## Finding the biaxial strain in the (001) plane that gives Ga2Cu (P4/mmm) a target volume per atom

Target: a volume per atom of 15.12 Å³ for Ga2Cu (P4/mmm), to within 0.04 Å³, by varying the biaxial strain in the (001) plane. Calculations were done with LDA in VASP 6.6.1. Calculations can only be run at the following settings: 0, +1.5, +3 and +4.5 %.

The run at +1.5 % comes out at 14.81 Å³. The value so far is too low. Since stretching a crystal usually gives it more volume, the next run uses +4.5 %, which gives 15.41 Å³. The last two points, joined by a straight line, meet the target at about +3.0 %. We used +3 %, the nearest setting, which gives 15.12 Å³. That falls within the tolerance, which ends the search after three runs.